This entry tracks a search over biaxial strain in the (010) plane for LaZn2 (Imma). The target is a volume per atom of 20.197 Å³ within 0.040 Å³, and each run uses PBEsol in SIESTA 5.4.2. Of all possible settings, only -1.5, -0.75, 0, +0.75 and +1.5 % can be used in a run.

The search starts at 0 %, which gives 20.568 Å³. Current result is too high, and stretching a crystal usually gives it more volume. That points to −0.75 %, which comes out at 20.371 Å³. A straight line through the last two runs reaches the target near −1.41 %. The nearest available setting is −1.5 %, which gives 20.190 Å³. This meets the tolerance. Search finished.